Our goal is a band gap of 2.69 eV, within 0.10 eV, among 9 crystals of space group P2_1/c. We run AM05 in VASP on one candidate at a time. All structures used here were first relaxed with r2SCAN.

The following table gives the known mean atomic mass for each candidate.

```json
[
  {"candidate": "ZrO2", "mean atomic mass (u)": 41.07},
  {"candidate": "ScTaO4", "mean atomic mass (u)": 48.32},
  {"candidate": "AgP2", "mean atomic mass (u)": 56.61},
  {"candidate": "TaPO", "mean atomic mass (u)": 75.97},
  {"candidate": "TaNO", "mean atomic mass (u)": 70.32},
  {"candidate": "NaSb", "mean atomic mass (u)": 72.38},
  {"candidate": "HfO2", "mean atomic mass (u)": 70.16},
  {"candidate": "LaTaO4", "mean atomic mass (u)": 63.98},
  {"candidate": "TaAsO", "mean atomic mass (u)": 90.62}
]
```

Earlier results for crystals of space group P2_1/c show that those with a higher mean atomic mass mostly have a smaller band gap. We use this to guide the choice. We start with AgP2, which gives 0.59 eV. We are below the target. The next crystal, ZrO2, has a lower mean atomic mass (41.07 u) and gives 3.61 eV. Drawing a straight line through the last two points, we expect the target near a mean atomic mass of 45.80 u. We pick ScTaO4 (48.32 u), the nearest remaining, and get 2.62 eV. This crystal meets the target of 2.69 eV within the tolerance, so we stop after three runs.